Target: a mean nearest-neighbour distance of 2.7043 Å ± 0.0030 Å for RhRu3W2Mo2 (Pm). The setting varied is strain along [100] under uniaxial stress, and each run is an r2SCAN calculation in VASP 6.6.1. The available settings are limited to -3.6, -2.4, -1.2 and 0 %.

At 0 %, the starting point, the result is 2.7260 Å.

The value so far is too high. Since stretching a crystal usually moves its atoms apart, the next run used -2.4 %, which gave 2.6818 Å.

Drawing a straight line through the last two results puts the target near -1.2 %. At -1.2 %, the nearest setting available, the value is 2.7052 Å.

The result falls within the tolerance, which completes the search.